The maximum atomic spin moment of crystals of space group P6/mmm and the choice of a crystal

The task is to find which of 9 crystals of space group P6/mmm has a maximum atomic spin moment of 1.394 μB, within 0.060 μB. The maximum atomic spin moment is calculated with PBE in CP2K 2026.2, one candidate at a time. The structures used here are not relaxed with the present method but had been relaxed earlier with PBEsol. The following table gives, for each candidate, the density of states near the Fermi level obtained in earlier calculations.

| candidate | DOS within 0.2 eV of the Fermi level (states/eV per atom) |
|---|---|
| LaTiPb4 | 1.3 |
| FeGe | 0.7 |
| LaNi5 | 0.9 |
| YNi5 | 1.0 |
| CrB2 | 0.8 |
| YRu3Pb2 | 1.2 |
| AlCo | 1.1 |
| LuCo3Ag2 | 0.8 |
| YRu3Sn2 | 1.1 |

Among crystals of space group P6/mmm, a higher density of states near the Fermi level has mostly gone together with a smaller maximum atomic spin moment in earlier results, and the search makes use of this.

For FeGe, the first candidate, the calculation gives a maximum atomic spin moment of 1.516 μB. Since the value is too high, the next candidate is CrB2, with a higher density of states near the Fermi level of 0.8 states/eV per atom. Its result is 1.408 μB. The result meets the target of 1.394 μB within the tolerance, and this crystal is the one sought.